The task is to find the biaxial strain in the (0001) plane at which ScGaIn2O6 (R3) has a minimum direct gap of 2.460 eV, within 0.006 eV, using PBE calculations in VASP. The search is confined to -3.6, -2.4, -1.2 and 0 %, as these are the only settings at which runs can be made.

A first calculation is made at 0 %. It returns 2.340 eV. With the first run at a limit of the range and its value too low, the remaining candidates all lie on one side. Trying -1.2 % next gives 2.401 eV.

A straight line through the last two runs reaches the target at about -2.4 %. The nearest available setting is -2.4 %, which gives 2.441 eV. Heading the right way but not yet there, the next calculation goes on to -3.6 %. It returns 2.460 eV. That meets the target within the tolerance, so no further runs are needed.